The aim here is to find the biaxial strain in the plane normal to [111] at which the shortest interatomic distance of Ca (fcc) reaches 3.866 Å within 0.001 Å, using PBEsol calculations in the unnamed code. Runs are available at -2.5, -2.08, -1.67, -1.25, -0.83, -0.42, 0, +0.42, +0.83, +1.25, +2.08 and +2.5 % and at no other settings, which means the setting in question can only be one of these.

A first calculation at 0 % yields 3.858 Å. It is known that stretching a crystal usually moves its atoms apart. With the current value too low, this pointed the search toward +0.42 %, and the run there gave 3.860 Å.

From a straight line through the last two runs, the target should be reached at about +1.68 %. The next run is therefore made at +2.08 %, the nearest setting available, and gives 3.864 Å. A straight line through the last two runs reaches the target at about +2.91 %, so the nearest available setting, +2.5 %, is taken next and gives 3.866 Å. This satisfies the tolerance, and the search is complete.